Si3N4 (P6_3/m) and the strain along [0001] under uniaxial stress needed for a target minimum direct gap

To find where the minimum direct gap of Si3N4 (P6_3/m) comes to 4.156 eV, within 0.030 eV, we vary the strain along [0001] under uniaxial stress and calculate each setting with PBEsol in the unnamed code. Each candidate setting must come from this list: -2, -1, 0, +1 and +2 %.

Starting at 0 %, we get 4.394 eV. That is too high, and one run does not show which way to go, so we try −2 %. It gives 4.673 eV. Drawing a straight line through the two latest points puts the target near +1.7 %. At +2 %, the nearest setting we can use, the value is 4.083 eV. Since the runs at 0 % and +2 % bracket the target, the next one goes to +1 %, which yields 4.252 eV. Between +1 % and +2 %, which are adjacent settings, the result passes through 4.156 eV somewhere, but neither setting lands close enough. +2 % gets nearest, at 4.083 eV. A straight-line estimate places the crossing at about +1.6 %.